Target: a lattice parameter b of 4.1388 Å ± 0.0070 Å for AlHO2 (Pmn2_1), by adjusting the pressure. Calculations: PBE+D3, SIESTA. Only the settings 0, 2.5, 5 and 10 GPa are available for runs.

The search begins at 2.5 GPa, with a result of 4.1757 Å. The current result is too high, and pressure usually shortens the lattice parameters. The search therefore moves to 10 GPa and obtains 4.1190 Å. A straight line through the two latest runs hits the target near 7.4 GPa, so the next run is at 5 GPa. It gives 4.1535 Å. Between 5 GPa and 10 GPa there is no further setting, and the target 4.1388 Å lies between their results. Neither is within the tolerance. The closest result is 4.1535 Å, from 5 GPa. Interpolating linearly, the target would be met at about 7.1 GPa.